Finding the pressure that gives Li2BiSbS4 (Pmma) its desired volume per atom

Calculations with PET-OMat-S, performed in UPET, are used to locate the pressure at which Li2BiSbS4 (Pmma) has a volume per atom of 20.58 Å³, within 0.06 Å³. Calculations are available only at the following settings: 0, 0.5, 1 and 1.5 GPa.

At 0 GPa, the starting point, the calculation returns 21.73 Å³.

It is well established that pressure lowers the volume per atom. As the current result was too high, the setting 1 GPa was the sensible next choice, and it returned 20.72 Å³.

The last step went the right way but not far enough, so the next run is at 1.5 GPa, further on. It gives 20.55 Å³.

With this result inside the tolerance, the search is complete after three runs.